We search 12 crystals that contain sulfur for a density of 6.279 g/cm³, with a tolerance of 0.090 g/cm³. Candidates are calculated one by one using r2SCAN+rVV10 in the unnamed code. Each candidate's mean atomic mass is already available. The table lists it.

```
candidate      structure  mean atomic mass (u)
Sb4Te2SeS3            Pm                 91.74
Zn4CdSe2S3           R3m                 62.81
AlGaAg2S4            I-4                 55.09
Mo2TeSeS2            R3m                 77.10
SrNiS2O             Cmcm                 45.29
ZnHgSeS             P3m1                 94.25
CaTi2PbSO5          Amm2                 45.51
CuSbS2              Pnma                 62.36
Li3PS4             I-42m                 22.50
WMo3Te5S3             Cm                100.49
Mg2Zn3CdSe3S3       P31m                 57.52
ZnS               P6_222                 48.72
```

Earlier results for crystals that contain sulfur suggest a rule. Those with a higher mean atomic mass mostly show a higher density, and this steers the choice. For SrNiS2O, the first candidate, the calculation gives 4.464 g/cm³. Since the value is below the target, the next choice is Mo2TeSeS2, whose mean atomic mass is higher at 77.10 u. The result is 6.293 g/cm³. With this result the target of 6.279 g/cm³ is met, and the search among the crystals is complete.